There are 10 crystals of space group Cc to choose from. We want one whose band gap is 1.3 eV, to within 0.1 eV. The band gap is calculated for each candidate in turn, with CP2K at the PBE level. Before these calculations, all structures had been relaxed with r2SCAN.

The mean atomic mass is already known for every candidate. It is listed below.

```
candidate,mean atomic mass (u)
SiGeSnSe6,77
YNbCd2O6,50
SiGeSnTe6,109
YNbMn2O6,39
Mg2HfGeO6,40
SiGeSnS6,46
Mg2GeSnO6,34
WMoN2,77
Mg2TiGeO6,27
SiGeSnO6,35
```

Earlier results for crystals of space group Cc show a trend. Those with a higher mean atomic mass mostly have a smaller band gap. We use this to guide the choice.

We start with Mg2TiGeO6. The result is 3.7 eV. The result is above the target. The next candidate should have a higher mean atomic mass. We take SiGeSnSe6, whose mean atomic mass is 77 u, and get 1.3 eV. This crystal meets the target of 1.3 eV within the tolerance. We stop here, after two runs.